Biaxial strain in the (10-10) plane as a means of fixing the volume per atom of Al3InO6 (R3)

The question is at which biaxial strain in the (10-10) plane the volume per atom of Al3InO6 (R3) comes to 9.63 Å³ to within 0.01 Å³. It is answered by calculations with PBEsol in GPAW. Only the settings -0.75, 0, +0.75 and +1.5 % are available for the calculations.

First setting: 0 %. Result: 9.54 Å³.

The current result is too low. It is known that stretching a crystal usually gives it more volume, so the search moves to +0.75 %, where the value is 9.63 Å³. The value is within the tolerance, which ends the search after two runs.